We want the strain along [001] under uniaxial stress that brings the volume per atom of KTaO3 (cubic perovskite) to 12.49 Å³, give or take 0.02 Å³. Calculations with r2SCAN, run in VASP 6.6.1, are used to find it. Runs can only be done at -4.5, -3, -1.5 and 0 %. Nothing in between is available.

First run at -4.5 %: 12.37 Å³. Current result too low. Physically, stretching a crystal usually gives it more volume. That points towards -1.5 %, which returns 12.63 Å³. Drawing a straight line through the last two points puts the target near -3.1 %. We run the nearest available setting, -3 %, and get 12.50 Å³. This is within tolerance, so the answer is -3 %, giving 12.50 Å³ against a target of 12.49 Å³. In all, three runs were needed.